At which pressure does the mean nearest-neighbour distance of Ba2SrTi3O9 (Cmmm) come to 2.122 Å, within 0.003 Å? Calculations with r2SCAN in VASP are used to answer this. Only the settings 0, 5, 10 and 20 GPa were available for the runs.

With the setting at 0 GPa, the first result is 2.142 Å. So far the result is too high, and because pressure usually brings the atoms closer together, the search moves to 10 GPa. There the calculation gives 2.108 Å. Linear estimation from the last two runs gives about 5.9 GPa. At 5 GPa, the closest setting available, the result is 2.124 Å. That result lies close enough to 2.122 Å, so no further run is needed.

The complete set of runs, in the order in which they were made, is given in the table below.

| pressure (GPa) | mean nearest-neighbour distance (Å) |
|---|---|
| 0 | 2.142 |
| 10 | 2.108 |
| 5 | 2.124 |